This section determines the biaxial strain in the (001) plane that brings the density of WMoO6 (P4mm) to 5.453 g/cm³, to within 0.007 g/cm³, using PBEsol as implemented in CP2K. Calculations are available only at the settings 0, +0.75, +1.5 and +2.25 %.

At 0 %, the first calculation yields 5.596 g/cm³.

The value so far is too high. Since stretching a crystal usually lowers its density, the next run used +1.5 %, which gave 5.500 g/cm³.

From the last two runs, a linear estimate puts the target at roughly +2.23 %. At +2.25 %, the nearest setting available, the result is 5.449 g/cm³.

That result is within the tolerance, and the search is complete after three runs.

The following table summarizes every run in the order in which it was performed.

| strain (%) | density (g/cm³) |
|---|---|
| 0 | 5.596 |
| 1.5 | 5.500 |
| 2.25 | 5.449 |